**Tuning the uniaxial stress of CoIr2Si6 (P-3m1) by strain along [1-100] under uniaxial stress**

We look for the strain along [1-100] under uniaxial stress that brings the uniaxial stress of CoIr2Si6 (P-3m1) to -1.29 GPa, within 0.20 GPa, calculating each setting with optB86b-vdW in VASP 6.6.1. We can only run the calculations at -2, -1, +1 and +2 %.

We start at -2 % and get -2.33 GPa. The current value is too low. From physics, more stretching needs more tensile stress. That points us to -1 %, and the run gives -1.20 GPa. That result is close enough to the target of -1.29 GPa, and we stop after two runs.